This section records a search among 16 crystals that contain boron for one with a density of 2.56 g/cm³, within 0.10 g/cm³. Each candidate was calculated in turn with SCAN in VASP 6.6.1. For all candidates, the mean atomic mass was known beforehand. It is listed here.

| candidate | mean atomic mass (u) |
|---|---|
| ScB3N4 (P-43m) | 16.68 |
| B2O3 (P3_121) | 13.92 |
| B2PN (P-4m2) | 16.65 |
| ScGaB2N4 (P-42m) | 24.04 |
| BAs (zinc blende) | 42.87 |
| AlBN2 (P3m1) | 16.45 |
| Mo2B (I4/mcm) | 67.57 |
| In2BN3 (P3m1) | 47.08 |
| B4PN3 (P-43m) | 14.53 |
| BSb (zinc blende) | 66.28 |
| AlIn2BSb4 (Pmm2) | 94.31 |
| InBPN (R3m) | 42.65 |
| ScBN2 (P4/mmm) | 20.95 |
| YB6 (Pm-3m) | 21.97 |
| B2O3 (Cmc2_1) | 13.92 |
| AlBAs2 (R3m) | 46.91 |

I relied on a trend seen in earlier results for crystals that contain boron: where the mean atomic mass is higher, the density is mostly higher as well.

1. My first calculation was for BSb. The result is 6.06 g/cm³.
2. That is too high, so I turned next to a crystal with a lower mean atomic mass: AlBN2, whose mean atomic mass is 16.45 u. It gives 3.34 g/cm³.
3. The result lies above the target, so the next candidate was B2O3 (P3_121), with a lower mean atomic mass of 13.92 u. Its result is 2.57 g/cm³.

This crystal meets the target of 2.56 g/cm³, and I ended the search here.